Crystals that contain oxygen: screening by mean nearest-neighbour distance

Among 10 crystals that contain oxygen, the one with a mean nearest-neighbour distance of 2.26 Å, within 0.03 Å, is sought. Candidates are calculated one after another with MACE-MPA-0, using MACE 0.3.16.

The following table gives the known mean atomic mass of every candidate.

```
candidate,structure,mean atomic mass (u)
Ca3CdC4O12,P-1,24
ZnAl4CdO8,C2/m,30
La2HgSnO6,P4/mmm,69
Na2TeO,P31m,47
Ca4ZnO5,I4/mmm,31
BaAl2B2O7,R32,27
CaHfTiPbO6,P-42c,57
Y3TaO7,Cmcm,51
Nd2TiAlO6,P4/mmm,46
BaSrZrHfO6,P4mm,59
```

For crystals that contain oxygen, a higher mean atomic mass has in earlier results usually been accompanied by a larger mean nearest-neighbour distance. The next candidate was selected accordingly.

Y3TaO7 is calculated first and gives 2.11 Å. To raise the result, a candidate with a higher mean atomic mass is selected: BaSrZrHfO6 (59 u), giving 2.26 Å. As the result lies within the tolerance, the search ended with this crystal.